The target is a mean nearest-neighbour distance of 2.7273 Å for BaO (NiAs type), within 0.0020 Å. We calculate with SevenNet-l3i5+D3(BJ) in SevenNet to locate the strain along [1-100] under uniaxial stress that gives it. Runs are available at -2.4, -1.6, -0.8 and 0 % and at no other setting.

The search begins at -0.8 %, which gives 2.7496 Å. With the value too high, the study turns to the side that the physics favours, because stretching a crystal usually moves its atoms apart. It runs -1.6 % and obtains 2.7383 Å. A straight line through the last two runs reaches the target at about -2.38 %. The nearest available setting, -2.4 %, gives 2.7276 Å. The value is close enough to the target, so the search concludes after three runs.

The next table gives each run from the description above in its original order.

| strain (%) | mean nearest-neighbour distance (Å) |
|---|---|
| -0.8 | 2.7496 |
| -1.6 | 2.7383 |
| -2.4 | 2.7276 |